Problem: find the biaxial strain in the (0001) plane for which the calculated volume per atom of SiGe3 (P3m1) lies within 0.08 Å³ of 22.48 Å³. Method: PBEsol, in VASP. Only the following settings are available for runs: -1.5, 0, +1.5 and +3 %.

Starting at +3 %, we find 23.07 Å³.

The value so far is too high. Since stretching a crystal usually gives it more volume, the next setting should be +1.5 %. The run at +1.5 % gives 22.53 Å³.

That is within the tolerance, and the search is complete.